The search looks among 11 germanium-doped crystals for one with a substitution energy of 3.2 eV ± 0.2 eV. Candidates are calculated one by one with MACE-MPA-0 in MACE.

The table below lists the change in volume per atom of every candidate, taken from earlier calculations.

```
candidate   crystal structure                                                               defect  change in volume (%)
GaIn2Te2Se               P3m1                                           Ge-doped, cell of 24 atoms                 0.476
Al2Ga2SiO8                 Cm                                           Ge-doped, cell of 26 atoms                 1.608
AlBO3                    R-3c                                           Ge-doped, cell of 40 atoms                 1.172
Ti2GaAs3                P-6m2                                           Ge-doped, cell of 24 atoms                -1.896
NaSnP                  Cmc2_1  Ge-doped, +1% biaxial strain in the (10-10) plane, cell of 24 atoms                 0.810
FeReAs                  P-62m                                           Ge-doped, cell of 27 atoms                -0.210
Y2PCl3                 P4/mmm                                           Ge-doped, cell of 24 atoms                 1.109
CaO                 rock salt                                           Ge-doped, cell of 54 atoms                 3.462
LaTaSi2O8               I-4m2                                           Ge-doped, cell of 36 atoms                 1.132
SiC                      Imm2                                           Ge-doped, cell of 30 atoms                 0.941
Pt2MoSi3               Pmc2_1                                           Ge-doped, cell of 24 atoms                 0.943
```

Earlier results show a trend for germanium-doped crystals. Those whose change in volume per atom is larger mostly have a higher substitution energy, and this guides the selection.

The first candidate is Ge-doped NaSnP, with a substitution energy of 0.7 eV.

The result falls short of the target. Moving to a larger change in volume per atom, we take Ge-doped Al2Ga2SiO8 (1.608 %), which gives 4.4 eV.

The last two results, on a straight line, place the target near a change in volume per atom of 1.349 %. We take Ge-doped AlBO3, the closest of the rest at 1.172 %, and obtain 4.0 eV.

Since the value is above the target, the next candidate has a smaller change in volume per atom: Ge-doped SiC at 0.941 %, giving 0.6 eV.

That is too low, so a crystal with a larger change in volume per atom comes next: Ge-doped LaTaSi2O8, with a change in volume per atom of 1.132 %. It gives 3.2 eV.

This crystal meets the target of 3.2 eV, and the search stops here.